Sought here is a crystal among 13 crystals of space group F-43m with a formation energy of -1.91 eV/atom, within 0.08 eV/atom. Values come from PBE+U in VASP, one candidate at a time. Already known for every candidate is its mean atomic mass, given here.

```
candidate  mean atomic mass (u)
Mn4CdFeO8                    37
Eu4MgPt                     138
Gd4AlCo                     119
Mn5ZnO8                      33
FeCu4F7                      37
MnCoNi4O8                    34
Mn4ZnAlO8                    31
ZnNi5O8                      35
Mn4Sn4O13                    43
Mn4CoHgO8                    43
Tl4NiF7                      84
Na4CrF7                      23
Gd4InCo                     134
```

Earlier results for crystals of space group F-43m show that those with a higher mean atomic mass mostly have a higher formation energy. This guides the choice.

The first candidate is Gd4AlCo, and its formation energy comes out as -0.21 eV/atom. Since the result exceeds the target, Mn4ZnAlO8 follows, with a lower mean atomic mass of 31 u, and yields -2.15 eV/atom. Too low. Turning to a higher mean atomic mass, the next candidate is Mn4CoHgO8 (43 u), which gives -1.65 eV/atom. Too high. Turning to a lower mean atomic mass, the next candidate is Mn5ZnO8 (33 u), which gives -1.94 eV/atom. This is the crystal that was looked for. It meets -1.91 eV/atom, and the search needed four runs.